Using PBE in GPAW 26.7.0, we calculate the ionisation energy of 10 sheets that contain hafnium one at a time until one reaches 5.7 eV, within 0.1 eV. The calculations start from crystal structures that PBE+D3(BJ) has already relaxed.

Earlier calculations give the band gap of each candidate:

```
candidate           form  band gap (eV)
ZrHfSe2S2       2 layers           0.54
HfTiSe2S2   single layer           0.00
Hf3Se2S4        2 layers           0.67
Hf3TiSe7S       2 layers           0.31
ZrHf2S6         2 layers           1.07
ZrHf3Se4S4  single layer           0.59
HfPt3Se8        2 layers           0.31
HfBrN           2 layers           2.12
ZrHfS4          2 layers           1.03
HfTiS4          2 layers           0.31
```

Earlier results for sheets that contain hafnium show that those with a larger band gap mostly have a higher ionisation energy. We use this to guide the choice.

We start with ZrHf2S6, whose ionisation energy comes out at 6.3 eV.

Too high. A smaller band gap should help, so we try Hf3TiSe7S (0.31 eV) and get 5.5 eV.

A linear estimate from the last two results points to a band gap of about 0.50 eV. We take ZrHfSe2S2, at 0.54 eV the closest remaining candidate, and obtain 5.7 eV.

The result lies within the tolerance of the target, which makes this the crystal we seek.